**Screening sheets that contain selenium for a specified effective electron mass**

Exercise: which of 9 sheets that contain selenium has an effective electron mass of 0.11 mₑ, within 0.02 mₑ? The effective electron mass is calculated with optB88-vdW in CP2K 2026.2, one candidate at a time. A separate method, PBE+D3(BJ), was used to relax the structures first. Below, minimum direct gap for each candidate, taken from earlier calculations.

| candidate | form | minimum direct gap (eV) |
|---|---|---|
| Bi2Sb2Te4SeS | 2 layers | 0.475 |
| WMoSe4 | 2 layers | 1.327 |
| Ga2TeSe | 3 layers | 0.571 |
| HfSn2Se6 | 2 layers | 0.779 |
| In3Se2S | 2 layers | 1.137 |
| WMo2Se4S2 | single layer | 1.629 |
| BiSbTe2Se | 2 layers | 0.440 |
| WMoTeSe3 | 2 layers | 0.903 |
| GaInTeSe | 2 layers | 0.908 |

Guide: in earlier results for sheets that contain selenium, the effective electron mass is mostly larger where the minimum direct gap is larger.

1. The first candidate is WMoSe4, with an effective electron mass of 0.69 mₑ.
2. Too high, so the next pick has a smaller minimum direct gap: Bi2Sb2Te4SeS, 0.475 eV, giving 0.12 mₑ.

This is the crystal sought, found after two runs.